## Matching the lattice parameter c of MgZn3O4 (Amm2) to a goal through the share of Zn replaced by Cd

At what share of Zn replaced by Cd does the lattice parameter c of MgZn3O4 (Amm2) come to 8.103 Å, within 0.030 Å? Calculations with MACE-MPA-0 in MACE answer this. The available settings are limited to 0, 33.3, 66.7 and 100 %.

Our first try is at 0 %, which gives 7.933 Å.

The first run already used a setting at one end of the range, and its result came out too low. That leaves only the settings on one side, so the next run uses 66.7 %, which gives 8.124 Å.

This is close enough to the target, and no further runs are needed.

An interpolation between the runs puts exactly 8.103 Å at about 59.4 %.